Progress on finding the strain along [1-100] under uniaxial stress that gives ScInCu2O4 (P-3m1) the wanted transverse strain

We have been determining, by calculation with PBE in CP2K 2026.2, which strain along [1-100] under uniaxial stress gives ScInCu2O4 (P-3m1) a transverse strain of 0.246 % to within 0.050 %. Only the settings -2, -1, +1 and +2 % were available for runs, and no values between them have been computed.

Our starting point was +1 %, where the calculation gave -0.233 %. Since a crystal that is stretched in one direction usually shrinks across it, and the value found so far was too low, the search shifted to -2 %, where the result was 0.493 %. Drawing a straight line through the two most recent results puts the target near -1.0 %. We therefore chose -1 %, which is as close as the settings allow, and found 0.242 %. Since this is within the tolerance, the search was complete.

The runs discussed in this report are summarised below, arranged in the order in which they were performed.

```
strain (%)  transverse strain (%)
1                          -0.233
-2                          0.493
-1                          0.242
```